The goal is a lattice parameter a of 4.259 Å, within 0.050 Å, among 9 crystals of space group Pmmm that contain sulfur. We calculate candidates one by one with LDA in SIESTA 5.4.2. For each candidate we already know the mean atomic mass, as listed below.

| candidate | mean atomic mass (u) |
|---|---|
| Cd2Sn2TeS3 | 86 |
| Ti2NbVS8 | 41 |
| Mg2Cd2TeS3 | 62 |
| CaCuSO | 38 |
| Pb8Se7S | 140 |
| Cd2Ge2TeS3 | 74 |
| LiSbS2 | 48 |
| Sc2ZrAs2S2 | 56 |
| RbHf2AlSO5 | 58 |

For crystals of space group Pmmm that contain sulfur, earlier results link a higher mean atomic mass to a larger lattice parameter a in most cases, and we pick candidates accordingly. We start with Mg2Cd2TeS3, which gives 3.831 Å. We need a higher result, so we take Cd2Sn2TeS3, with a higher mean atomic mass of 86 u. The calculation gives 4.000 Å. The value falls short, and Pb8Se7S (mean atomic mass 140 u, which is higher) comes next, giving 4.281 Å. The search therefore ends with this crystal as the one we are looking for.